# Target ionisation energy: candidates among films that contain lead

Which of 15 films that contain lead has an ionisation energy of 7.044 eV, within 0.100 eV? We calculate the ionisation energy one candidate at a time with PBE in GPAW 26.7.0. Structures used here come from earlier relaxations with PBEsol.

Below is the band gap of each candidate, as obtained in earlier calculations.

```
candidate          crystal structure    film  band gap (eV)
PbCl2(010)                      Pnma   9.0 Å           3.53
PbSnS2(10-10)                   R-3m   4.8 Å           0.90
SnPb3Te2Se2(100)                C2/m  21.6 Å           0.22
Sn2PbTe2Se(11-20)               P3m1   4.4 Å           1.07
PbSe(001)                  rock salt   9.1 Å           0.74
ZnPbS2(010)                       Cm   3.7 Å           2.56
PbTe(110)                  rock salt  13.7 Å           0.81
PbS(110)                   rock salt   8.3 Å           1.28
SiGe2Pb(11-20)                   R3m   4.2 Å           0.36
Pb5TeSe4(100)                   C2/m  12.6 Å           0.69
Pb2SeS(11-20)                   P3m1  10.1 Å           1.53
CaPbF4(010)                   P2_1/m   7.5 Å           4.71
BaPbS2(11-20)                   R-3m   6.5 Å           0.57
Li2MgPb(0001)               P6_3/mmc   4.3 Å           0.28
SnPbSeS(11-20)                   R3m   8.4 Å           0.93
```

For films that contain lead, earlier results link a larger band gap to a higher ionisation energy in most cases. Candidates are picked with this in mind.

First, SnPb3Te2Se2(100): the result is 3.863 eV. To raise the value, the next candidate has a larger band gap. This is PbCl2(010) at 3.53 eV, giving 6.992 eV. This is within the tolerance, so this crystal is the one sought.